## Which of the crystals of space group C2/m that contain sulfur has the wanted density

This search goes through 16 crystals of space group C2/m that contain sulfur to find one with a density of 5.859 g/cm³, within 0.200 g/cm³. Candidates are calculated one by one with rVV10, using the unnamed code.

Below, the candidates are listed together with their mean atomic mass, which is known beforehand.

```
candidate	mean atomic mass (u)
Nb2Sn3S10	57.50
HfTaNb2S8	66.81
ZrTiS4	44.56
Nb2PdSe2S4	64.27
PtMoS4	69.88
Bi4Te3S3	131.49
NiPS4	36.32
Bi4Sb2Te8S	142.15
PS2	31.70
FePS3	36.60
CrPS3	35.83
TaMo2S6	62.80
Hf2Te3S	128.64
GeSnSb4S8	66.78
CoPS3	37.22
VPtSe2S2	78.01
```

To decide which candidate to try, we use what is known about crystals of space group C2/m that contain sulfur. Earlier results show that those with a higher mean atomic mass mostly have a higher density.

First, NiPS4 is calculated. The result is a density of 3.094 g/cm³.

To raise the result, we choose a higher mean atomic mass. The candidate VPtSe2S2 (78.01 u) gives 6.346 g/cm³.

Linear estimate: a mean atomic mass of about 71.77 u. Nearest candidate left: PtMoS4, with 69.88 u. Result: 5.977 g/cm³.

This matches the target of 5.859 g/cm³ within the tolerance, so this crystal is the one we are looking for.